The task is to identify which of 9 crystals of space group Cm reaches a density of states near the Fermi level of 0.21 states/eV per atom within 0.02 states/eV per atom. Calculations with PBE in SIESTA treat one candidate at a time. The structures were taken from an earlier relaxation with PBEsol.

For all candidates, the mean atomic mass is already available, as listed below.

\begin{tabular}{lr}
\hline
candidate & mean atomic mass (u) \\
\hline
AlB4As2N3 & 26 \\
Al2SbAs & 63 \\
Si3GeC & 34 \\
HfNb & 136 \\
LaTi2BiO6 & 54 \\
In2SbAs & 107 \\
LaScTi2O6 & 38 \\
Ga2SbAs & 84 \\
VMnAg5 & 92 \\
\hline
\end{tabular}

The choice of candidates is guided by earlier results for crystals of space group Cm, in which a higher mean atomic mass mostly coincides with a higher density of states near the Fermi level.

The first candidate is LaScTi2O6, with a density of states near the Fermi level of 0.37 states/eV per atom. Too high a value calls for a lower mean atomic mass, so AlB4As2N3 (26 u) follows. It gives 0.21 states/eV per atom. This crystal fulfils the condition, which concludes the search.